At which biaxial strain in the (100) plane does MnCdSe2 (Cm) reach a density of 4.762 g/cm³, within 0.008 g/cm³? We answer that by running PET-OMat-S calculations in UPET. The runs are limited to 0, +1, +2 and +3 %, with nothing in between.

At 0 %, the result is 4.866 g/cm³. So far the result is too high. The physics helps here: stretching a crystal usually lowers its density. Following that, we pick +1 %, which comes out at 4.812 g/cm³. A linear estimate based on the last two runs says about +1.9 %. The nearest setting we have is +2 %, giving 4.761 g/cm³. So we're within the tolerance, and that ends the search.